For Co8SiGe3 (Imm2), which pressure gives a density of 9.41 g/cm³, within 0.03 g/cm³? Each run is a PBEsol calculation in VASP. The calculations can be done at 0, 4, 8 and 16 GPa and at no other setting.

Start at 4 GPa. Result: 9.26 g/cm³. Because pressure raises the density and the current value is too low, the next setting to try is 16 GPa. This yields 9.66 g/cm³.

The last two runs define a straight line. It hits the target near 8.5 GPa. The run at 8 GPa, the nearest setting, gives 9.40 g/cm³. The tolerance is met. The search stops here.